# Searching among crystals of four elements for a crystal with a chosen maximum zone-centre phonon frequency without LO shift

Calculations at the PET-MAD-S 1.6 level in UPET 0.3.1 are used here to find, one by one, which of 11 crystals of four elements has a maximum zone-centre phonon frequency without LO shift of 735.80 cm⁻¹, within 20.00 cm⁻¹. Earlier calculations already provide bulk modulus for all candidates, summarised in this table.

```
candidate   structure  bulk modulus (GPa)
TiRu2WO8         P2/m              221.61
La2Au2GePb       P3m1               66.98
InBAsP          P-4m2               92.56
Al5SbAs3P          Cm               65.25
TiWGeC            R3m              146.08
HfSi2Ge2C        P3m1              103.42
MgCd3Se2S2         Cm               53.91
CaAg4SbP          R3m               61.43
SnPb5TeSe5       P3m1               45.75
AuPdSnBi         P3m1               76.87
Sc2Al2InN5       R-3m              221.03
```

Guiding the choice is a rule from earlier results for crystals of four elements: a higher bulk modulus mostly comes with a higher maximum zone-centre phonon frequency without LO shift. The search begins with La2Au2GePb, which gives 142.30 cm⁻¹. The value lies below the target. A candidate with a higher bulk modulus is needed. Sc2Al2InN5, at 221.03 GPa, gives 728.93 cm⁻¹. Here the result is within the tolerance around the target 735.80 cm⁻¹, so this is the crystal sought.